The question is which of 10 sheets that contain antimony has an electron affinity of 4.67 eV within 0.02 eV. To answer it, we calculate the electron affinity with r2SCAN+D3(BJ) in GPAW 26.7.0, taking the candidates one by one. Each candidate's band gap is already available from earlier calculations, and the table below sets these values out.

```
candidate             form  band gap (eV)
BiSb5Te9      single layer           0.94
Sb6Te7Se2     single layer           0.92
Sb2Te2Se          2 layers           0.60
Bi2Sb4Te3Se6      2 layers           0.81
BiSbI6            2 layers           2.42
SbBr3             4 layers           2.95
InSb2S4Cl     single layer           1.86
Sb2S2O        single layer           2.24
Bi3SbTe6      single layer           1.14
Sb2S3         single layer           1.57
```

Since earlier results for sheets that contain antimony mostly pair a larger band gap with a smaller electron affinity, we can use the band gap to steer the search among these candidates.

The search opens with Bi3SbTe6, whose calculated electron affinity is 4.27 eV.

To raise the result, a candidate with a smaller band gap is selected: Bi2Sb4Te3Se6 (0.81 eV), giving 4.66 eV.

With this result inside the tolerance, we have found the crystal we were looking for.